For BaLi2GeS4 (I-42m), the question is which thickness of a film with (100) faces gives a band gap of 2.620 eV, with a tolerance of 0.030 eV. The runs use r2SCAN+D3(BJ) in the unnamed code. The geometries come from an earlier relaxation with r2SCAN. Calculations are available only at 6.7, 10, 13.4 and 16.7 Å.

The calculation at 6.7 Å, the first in the series, gives 3.144 eV. At the first setting, which lies at the edge of the range, the value was too high. The search continues on the only side left, with 10 Å, and the result is 2.712 eV.

The direction was right, but the step was too short. A run at 13.4 Å, further along, gives 2.610 eV. Since the value is now within the tolerance, no further runs are needed. The search took three runs in all.